We search for the strain along [001] under uniaxial stress that brings the volume per atom of W2MoSi6 (Fmmm) to 13.40 Å³ within 0.01 Å³, using MACE-MPA-0 in MACE 0.3.16. The setup permits calculations at -1.5, -0.75, 0, +0.75 and +1.5 % and at no other settings.

A first calculation at 0 % returns 13.53 Å³. The current result is too high, and stretching a crystal usually gives it more volume. The search therefore tries −0.75 % next and obtains 13.46 Å³. A straight line through the last two runs reaches the target at about −1.39 %. The nearest available setting is −1.5 %, which gives 13.40 Å³. This lies within the tolerance around the target of 13.40 Å³, so the search stops after three runs.